The question is which of 14 crystals that contain fluorine has a band gap of 1.754 eV, within 0.200 eV. The band gap is calculated with LDA in ABINIT, one candidate at a time. The atomic positions and cell shapes had been optimized beforehand with PBE+D3(BJ). The mean atomic mass of each candidate is already known and is listed in the following table.

```
candidate  structure  mean atomic mass (u)
TaF5            I4/m                  46.0
PF5             I4/m                  21.0
AgAsNF           R3m                  53.9
NaAsNF           R3m                  32.7
YAgNF           P3m1                  57.4
NbF5            I4/m                  31.3
AlAgNF          P3m1                  42.0
BiF5            I4/m                  50.7
BeBrF           Ima2                  36.0
CdHgAsF        P-6m2                 101.7
AsF5            I4/m                  28.3
InAgNF          P3m1                  63.9
LiAsNF           R3m                  28.7
AsH4F         Cmc2_1                  16.3
```

In earlier results for crystals that contain fluorine, the band gap mostly falls as the mean atomic mass rises, and this relation guided which candidate came next.

1. A calculation for AsH4F, the first candidate, yields 4.739 eV.
2. Since the value exceeds the target, the next candidate is TaF5, whose mean atomic mass is higher at 46.0 u. Its result is 5.031 eV.
3. The outcome for TaF5 runs counter to the expected trend, so the mean atomic mass cannot be the sole guide. As the value is above the target, InAgNF is chosen next for its higher mean atomic mass of 63.9 u, and it gives 0.000 eV.
4. From the last two results, a linear estimate points to a mean atomic mass of about 57.7 u. Among the crystals not yet calculated, YAgNF lies nearest, at 57.4 u, and gives 0.000 eV.
5. As the value is below the target, BiF5 is chosen next for its lower mean atomic mass of 50.7 u, and it gives 1.857 eV.

This crystal is therefore the one that was sought, and the search ended there.